We want to find, among 9 films that contain aluminium, one whose electron affinity is 3.428 eV to within 0.070 eV. Each candidate is calculated in turn with PBE in ABINIT 10.8.3. From previous calculations we already know the band gap of each candidate. These values are listed here.

| candidate | crystal structure | film | band gap (eV) |
|---|---|---|---|
| AlGaIn2N4(010) | Cm | 6.7 Å | 1.0 |
| Al2Ga2AsP3(010) | Cm | 7.8 Å | 1.7 |
| RbAlO2(010) | Pna2_1 | 11.9 Å | 2.8 |
| AlGa4P5(100) | Imm2 | 3.9 Å | 2.0 |
| Al5AsP4(11-20) | R3m | 5.9 Å | 0.4 |
| AlGaPN(11-20) | R3m | 3.5 Å | 2.4 |
| AlH3(11-20) | R-3c | 4.5 Å | 3.0 |
| Sc2AlIn2N5(010) | Imm2 | 6.8 Å | 1.2 |
| AlB2P3(110) | Cmc2_1 | 5.2 Å | 0.9 |

For films that contain aluminium, earlier results suggest that the band gap and the electron affinity mostly move in opposite directions, so those with a larger band gap tend to have a smaller electron affinity. This guides the choice. A first calculation for Al5AsP4(11-20) gives an electron affinity of 5.115 eV. That is too high, so a crystal with a larger band gap is next: AlGa4P5(100), whose band gap is 2.0 eV. It gives 3.691 eV. From a straight line through the previous two points, the target should correspond to a band gap near 2.3 eV. AlGaPN(11-20), with 2.4 eV, is the closest candidate left and comes out at 3.446 eV. This crystal meets the tolerance, and the search closes after three runs.